The goal here is to find, among 9 crystals that contain bismuth, a crystal with an effective electron mass of 0.114 mₑ, within 0.007 mₑ. Each candidate is calculated separately with r2SCAN+D3(BJ) in VASP. The band gap of each candidate is known from earlier calculations and is listed below.

| candidate | structure | band gap (eV) |
|---|---|---|
| Bi4As2Se3 | P-3m1 | 0.51 |
| InBi2SbS6 | Cm | 1.30 |
| ScBiSb2Te6 | R3m | 0.70 |
| BiSbTeSe2 | Cm | 0.47 |
| Cs2AgBiBr6 | Fm-3m | 1.61 |
| BiSbSe2S | P2/m | 0.32 |
| Bi2TeS2 | I4_1md | 1.40 |
| BiSb3Te2Se4 | Cm | 0.65 |
| Bi2As4Te8Se | Cm | 0.50 |

The choice of candidate is guided by earlier results for crystals that contain bismuth, in which a larger band gap mostly came with a larger effective electron mass.

First, we calculate BiSb3Te2Se4. The result is 0.127 mₑ.

Since the result is above the target, we look for a smaller band gap. Bi4As2Se3, at 0.51 eV, gives 0.109 mₑ.

The search ends here, as this crystal matches what we were looking for.